Using HSE06 in VASP 6.6.1, we calculate the band gap of 12 crystals that contain indium one by one until a value of 1.3 eV, within 0.2 eV, is found. Relaxation of the crystal structures had been carried out earlier, with PBEsol.

The mean atomic mass of each candidate is already known and is listed below.

| candidate | structure | mean atomic mass (u) |
|---|---|---|
| AlInHgTe4 | I-4 | 122 |
| Y2GaInO6 | R3 | 46 |
| Al2GaInS6 | Pm | 43 |
| Cs2LiInCl6 | R-3m | 60 |
| Al5InAs6 | Cm | 58 |
| ScAlIn2N4 | P2/m | 45 |
| GaInSb2 | Ima2 | 107 |
| In6Sb4AsP | P3m1 | 107 |
| In2PN | P3m1 | 69 |
| GaIn2P3 | P3m1 | 65 |
| AlIn3As2P2 | Cm | 73 |
| InSbTe2Se | Cm | 114 |

Among crystals that contain indium, a higher mean atomic mass has mostly gone together with a smaller band gap in earlier results, and the choice of candidates is guided by this. The search begins with In2PN. Its band gap is 0.0 eV. This is too low, so a crystal with a lower mean atomic mass comes next: Y2GaInO6, whose mean atomic mass is 46 u. It gives 4.5 eV. A straight line through the last two results puts the target at a mean atomic mass of about 62 u. Of the crystals left, Cs2LiInCl6 comes nearest, with 60 u, and gives 4.9 eV. Against the expected trend, Cs2LiInCl6 moves the result away from the target, which shows that the mean atomic mass is not all that counts. We continue the search. With the result above the target, we continue with GaIn2P3, whose mean atomic mass is higher at 65 u. It gives 1.4 eV. The search thus ends with this crystal, which meets the target within the tolerance.